## Crystal selection by effective electron mass among crystals that contain gallium

The question is which of 14 crystals that contain gallium has an effective electron mass equal to 0.39 mₑ to within 0.02 mₑ. Candidates are calculated one after another with PBE, using SIESTA.

The minimum direct gap of each candidate, known from earlier calculations, is listed below.

| candidate | minimum direct gap (eV) |
|---|---|
| Ga3InN4 (Pm) | 0.81 |
| Al2Ga3InN6 (Cm) | 1.72 |
| AlGa3In2N6 (Pm) | 0.67 |
| AlGa7As8 (Cm) | 0.38 |
| AlGa2As3N6 (Cm) | 1.19 |
| YGa4N5 (R-3m) | 0.61 |
| LuGaO3 (C2/m) | 3.06 |
| ScGaN2 (Pmc2_1) | 2.58 |
| CsGaF4 (I-4m2) | 5.37 |
| ScGaN2 (Pna2_1) | 3.35 |
| ScGa2N3 (Cm) | 2.01 |
| Sc2Ga3InN6 (Amm2) | 0.77 |
| Sc5GaN6 (C2/m) | 0.83 |
| Y2Sc3Ga2N7 (Imm2) | 0.92 |

Selection rule, valid for crystals that contain gallium: a larger minimum direct gap mostly indicates a larger effective electron mass, according to earlier results.

1. For ScGa2N3, the first crystal calculated, the effective electron mass comes out as 0.21 mₑ.
2. Below target. Selecting a larger minimum direct gap: ScGaN2 (Pna2_1), minimum direct gap 3.35 eV, result 0.64 mₑ.
3. Linear estimate: target at minimum direct gap ≈ 2.57 eV. Nearest remaining candidate: ScGaN2 (Pmc2_1), minimum direct gap 2.58 eV. Result: 0.32 mₑ.
4. The two most recent results, on a straight line, reach the target at a minimum direct gap of approximately 2.75 eV. Calculated next: LuGaO3 (3.06 eV), with 0.34 mₑ.

Outcome: no match. Expected range of minimum direct gap, derived from the results so far and the search rule: 3.06 eV to 3.35 eV. Untried candidates within this range: none. Closest computed value: 0.34 mₑ, for LuGaO3. Runs performed: four runs.